**Search over pressure for a target lattice parameter c of SiGeSn2O8 (Cmmm)**

This search looks for the pressure that gives SiGeSn2O8 (Cmmm) a lattice parameter c of 5.987 Å, within 0.005 Å. All runs use PBEsol in VASP 6.6.1. Calculations can be done for 0, 2, 4 and 8 GPa and for no other settings.

The first run is at 0 GPa. It gives 6.021 Å. Current value: too high. Since pressure usually shortens the lattice parameters, the search moves toward 4 GPa. The run at 4 GPa gives 5.998 Å.

Not far enough yet. Going on to 8 GPa gives 5.975 Å. The target 5.987 Å lies between the results for 4 GPa and 8 GPa. These two are neighbours among the available settings. Both results are outside the tolerance. The closest is 4 GPa, at 5.998 Å. Linear interpolation puts the target at about 5.9 GPa.